## Finding the biaxial strain in the (001) plane that gives MgS (rock salt) a set minimum direct gap

The task: find the biaxial strain in the (001) plane that gives MgS (rock salt) a minimum direct gap of 3.43 eV, within 0.03 eV. We calculate with PBE+D3(BJ) in CP2K 2026.2. Our data set gives results at -1, 0, +1 and +2 % only.

We start at +2 %. The result is 3.35 eV. With the first run placed at the extreme end of the range and its result too low, the search could only move in one direction. 0 % was therefore tried next, giving 3.64 eV. The linear estimate from the last two runs is about +1.4 %. The nearest setting we can use is +1 %. The result is 3.49 eV. We find no suitable setting. The target of 3.43 eV falls between the results for the neighbouring settings +1 % and +2 %. Both lie outside the tolerance. Of the two, +1 % comes closest with 3.49 eV. Interpolating in a straight line, we estimate the target at about +1.4 %.